### Locating a target volume per atom within crystals of space group P-42m

LDA calculations in CP2K 2026.2 are used to identify, among 9 crystals of space group P-42m, a crystal whose volume per atom equals 22.83 Å³ within 0.30 Å³. One candidate is calculated at a time. Known values of the mean atomic mass are given for all candidates in the following table.

```
candidate,mean atomic mass (u)
Cd4Te2SeS,102
In5CuSe8,91
Tl5CuSe8,123
Si5GeSn2,56
AlGaIn2P4,56
Al2HgTe4,109
Ga2In2Sb3P,96
Mg4Te2SeS,58
Ga5CuSe8,75
```

In previous results for crystals of space group P-42m, the mean atomic mass and the volume per atom tend to rise together, so a higher mean atomic mass is taken to indicate a larger volume per atom when candidates are selected.

For Ga2In2Sb3P, chosen as the starting candidate, the volume per atom is found to be 28.41 Å³. The value exceeds the target, so a candidate with a lower mean atomic mass is chosen. For Si5GeSn2 (56 u), 22.83 Å³ is obtained. This crystal is therefore the one sought, and the search was ended after two runs.